What we set out to find was the biaxial strain in the (001) plane that brought the volume per atom of Y3ScIn2N6 (Pmmm) to 13.74 Å³ within 0.03 Å³, using r2SCAN calculations in VASP. Only the settings 0, +1, +2 and +3 % are admissible for the calculations.

We started at 0 % and got 13.57 Å³.

Since stretching a crystal usually gives it more volume, and our value was too low, we went to +1 % next. It came out at 13.76 Å³. That was within the tolerance, so we stopped there.